The question is at which pressure the density of AgCl (rock salt) reaches 5.90 g/cm³, within 0.03 g/cm³. Calculations with GFN1-xTB in tblite answer it. Each run must use one of the settings 0, 2, 4, 6 and 8 GPa.

Starting at 2 GPa gives a value of 5.64 g/cm³. It is known that pressure raises the density. The value reached so far is too low. The next run therefore uses 6 GPa. Its result is 5.92 g/cm³. This is close enough to the target. No further runs are needed. The exact target of 5.90 g/cm³ corresponds to roughly 5.71 GPa. This follows from interpolation between the runs.